We searched for the biaxial strain in the (111) plane that brought the mean nearest-neighbour distance of TaC (rock salt) to 2.2068 Å, within 0.0020 Å, using MS-B86bl calculations performed with VASP 6.6.1. The grid of settings comprised -3.6, -2.4, -1.2 and 0 % only.

The search began at 0 %, where the value was 2.2292 Å.

The run so far had given a value that was too high. The next setting, −2.4 %, was taken on the side indicated because stretching a crystal usually moves its atoms apart. It yielded 2.2071 Å.

This was within the tolerance, and the search ended.